The question is which of 17 crystals of space group R-3m has a mean nearest-neighbour distance of 2.62 Å, within 0.04 Å. I calculated the mean nearest-neighbour distance one candidate at a time with PET-OMat-S in UPET 0.3.1.

I started from the mean atomic mass, which is known for all candidates:

\begin{tabular}{lr}
\hline
candidate & mean atomic mass (u) \\
\hline
Ti4MoN5 & 35.75 \\
CdSnAs2 & 95.24 \\
Co3NiSi8 & 38.35 \\
DyAgS2 & 83.62 \\
SnPbTe2 & 145.28 \\
GeB4 & 23.17 \\
ErNbC2 & 71.05 \\
HfCr4C5 & 44.65 \\
Ga6InN7 & 45.09 \\
TiRuSi4 & 43.55 \\
Hf3RuN4 & 86.57 \\
CrIn2FeCu4 & 73.96 \\
Ge3SnTe4 & 105.88 \\
NaVS2 & 34.51 \\
CdPbSe2 & 119.39 \\
MgPt & 109.69 \\
Nb2AgRu3 & 99.48 \\
\hline
\end{tabular}

I chose the next candidate using a trend from earlier results: for crystals of space group R-3m, a higher mean atomic mass mostly means a larger mean nearest-neighbour distance.

For ErNbC2, my first candidate, the mean nearest-neighbour distance is 2.32 Å.

That is too low. The next candidate has a higher mean atomic mass. It is Nb2AgRu3, at 99.48 u, and it gives 2.70 Å.

Linearly, the last two results point to a mean atomic mass of about 93.49 u. The nearest remaining crystal is CdSnAs2 with 95.24 u. It comes out at 2.86 Å.

That result for CdSnAs2 goes against the trend, so the mean atomic mass alone doesn't decide it. I continued from this point. With the value too high, the next candidate is CrIn2FeCu4, with a lower mean atomic mass (73.96 u). It yields 2.64 Å.

This crystal is the one I was searching for.